The aim is an electron affinity of 4.576 eV for Sb2Te3 (single layer), within 0.050 eV. The biaxial strain in its plane required is searched for with PBE in VASP 6.6.1. Calculations are available for -3, -1.5, 0, +1.5 and +3 % only.

The search is started at -3 %, which gives 3.863 eV. A value that is too low was obtained in the first run, which used the extreme setting. Only one side is therefore left, and -1.5 % is run next, giving 4.117 eV. Linear estimation from the last two results gives about +1.2 %. At +1.5 %, the nearest setting available, 4.580 eV is obtained. The target is thus met within the tolerance after three runs.